One candidate at a time, the effective hole mass of 9 crystals of space group P2_1/c is calculated with PBEsol in GPAW 26.7.0 until one comes to 1.13 mₑ within 0.05 mₑ.

The table sets out the minimum direct gap of every candidate, as known from earlier calculations.

```
candidate  minimum direct gap (eV)
CsInTe3                        1.1
Au2BiS3                        0.7
ZrS2                           0.8
YCuSe2                         0.8
LuScAl2S6                      1.0
PbSe2O5                        3.0
Zn3N2O8                        3.5
SnSiO4                         2.1
YNbO4                          2.2
```

Earlier results suggest that, within crystals of space group P2_1/c, the effective hole mass is mostly larger where the minimum direct gap is larger. This informs the next choice.

First comes YNbO4. Its effective hole mass is 4.35 mₑ. Too high, so the search moves to a smaller minimum direct gap and takes Au2BiS3, with 0.7 eV. The result is 0.77 mₑ. The result falls short, so a larger minimum direct gap is tried: LuScAl2S6, at 1.0 eV, gives 0.56 mₑ. Against the rule of thumb, LuScAl2S6 lands further from the target. The minimum direct gap alone does not decide the outcome, and the search goes on. As the value is below the target, CsInTe3 is chosen next for its larger minimum direct gap of 1.1 eV. It yields 1.10 mₑ. The result is close enough to the target, and the search among crystals stops here.